Target: a mean nearest-neighbour distance of 2.680 Å, within 0.030 Å, among 11 crystals that contain silver. Each candidate is calculated in turn with PBE in VASP.

The mean atomic mass of each candidate is already known and is listed below.

| candidate | structure | mean atomic mass (u) |
|---|---|---|
| K2NiAgF6 | Fm-3m | 35.87 |
| MnAlNiAg | P4mm | 62.12 |
| Ag5AuCl6 | R3 | 79.08 |
| AgW3 | P2/m | 164.85 |
| AgIrRu2 | Pmmm | 125.56 |
| Cs2AlAgI6 | P4/mmm | 116.21 |
| CuAg11Sn4 | Pmm2 | 107.81 |
| KTa2AgO6 | P4/mmm | 60.49 |
| InAg3 | I4/mmm | 109.61 |
| AlCuAg2 | P3m1 | 76.57 |
| Li2AlAgN2 | Pmn2_1 | 29.46 |

Among crystals that contain silver, a higher mean atomic mass has mostly gone with a larger mean nearest-neighbour distance in earlier results. The choice is guided by this. For InAg3, taken first, the mean nearest-neighbour distance is 2.979 Å. Above target, so the next candidate has a lower mean atomic mass: AlCuAg2 at 76.57 u, giving 2.665 Å. The crystal sought has been found.